## Zr2HfTiO8 (I-42m): the biaxial strain in the (110) plane that gives a chosen minimum direct gap

For Zr2HfTiO8 (I-42m), the biaxial strain in the (110) plane is sought at which the minimum direct gap equals 3.57 eV to within 0.01 eV. The runs use PBEsol in the unnamed plane-wave code. Calculations can be done at -3, -2, -1 and 0 % and at no other setting.

The first run, at 0 %, gives 3.61 eV.

A value that is too high at the outermost setting leaves a single direction open. The search therefore continues with -1 % and obtains 3.55 eV. No available setting meets the target. The target of 3.57 eV falls between the results of the neighbours -1 % and 0 %, neither of which is close enough, and the nearer one is -1 % at 3.55 eV. Linear interpolation places the target at about -0.7 %.